Calculations with PBE, run in GPAW, are used to find the strain along a shortest lattice vector under uniaxial stress that brings the work function of VSnSe4 (single layer) to 5.327 eV, allowing 0.004 eV either way. The structures used here come from an earlier relaxation with PBEsol, a different method from the one used for the values. Only certain settings are open to the calculations here, namely -1, 0, +1 and +2 %.

We begin at 0 %, which yields 5.296 eV.

So far the value is too low, and with a single run there is no telling which direction helps. At -1 %, the second run gives 5.271 eV.

A straight line through the last two runs reaches the target at about +1.2 %. The nearest available setting is +1 %, which gives 5.329 eV.

That lies within the tolerance, and no further runs are needed.